The question now is at which strain along [1-100] under uniaxial stress the band gap of ScAlInN3 (P3m1) reaches 1.32 eV, to within 0.02 eV. I answer it with LDA calculations in GPAW. Runs are possible at -4.5, -3, -1.5 and 0 %, and at no other settings.

At 0 % I obtain 1.62 eV. My first run used a setting at one end of the range, and the value came out too high. That leaves settings on one side only, so I try −1.5 % next, which gives 1.57 eV. Right direction, too small a step. Moving on to −3 %, I find 1.45 eV. Drawing a straight line through the last two results, I expect the target near −4.6 %. I take the closest available setting, −4.5 %, and get 1.31 eV. That meets the target 1.32 eV within the tolerance, and I stop.